Among 9 point defects in crystals that contain carbon, we looked for a crystal whose change in volume per atom came to 2.194 %, to within 0.200 %, running PBEsol in VASP for one candidate at a time.

Here is the distance to the site's neighbours for each candidate, as known from earlier calculations.

```
candidate,crystal structure,defect,mean distance to neighbours (Å)
Zr4VC5,R-3m,20% B,2.42
Nb3VC2N2,P3m1,25% Cl,2.63
TiNbAlC,P-6m2,"Sn-doped, cell of 32 atoms",2.98
TaSiC2,P3m1,25% B,1.77
Si6SnC7,R3m,4.76% B,2.05
NbMo3CN3,P3m1,"S-doped, cell of 32 atoms",2.33
Si3Sn2C5,R3m,"B-doped, cell of 30 atoms",1.81
Si5C,P2/m,"B-doped, cell of 24 atoms",1.66
Si2PbC3,P3m1,"P-doped, cell of 36 atoms",1.88
```

Among point defects in crystals that contain carbon, earlier results showed a larger distance to the site's neighbours mostly going with a larger change in volume per atom, and that guided which candidate we picked. Our first calculation was for B-doped Si3Sn2C5 and gave a change in volume per atom of -2.063 %. It was too low, so we went for a crystal with a larger distance to the site's neighbours. That was Zr4VC5 with 20% B, at 2.42 Å, and it came out at 2.268 %. That result met the target, and we were done after two runs.